We want the thickness of a film with (100) faces at which Pt2SiGe (Pmn2_1) has a work function of 4.97 eV, give or take 0.01 eV. To find it we run PBEsol calculations with GPAW. We're limited here, because the only settings available for a run are 3.6, 5.5, 7.3 and 9.1 Å.

Our opening run at 3.6 Å yields 4.83 eV. An extreme setting was tried first, and its value is too low. The search therefore moves to the remaining side, starting with 7.3 Å, which yields 4.90 eV. The step was in the right direction but too small. At 9.1 Å, further on, we get 4.97 eV. That result is within the tolerance, and the search ends.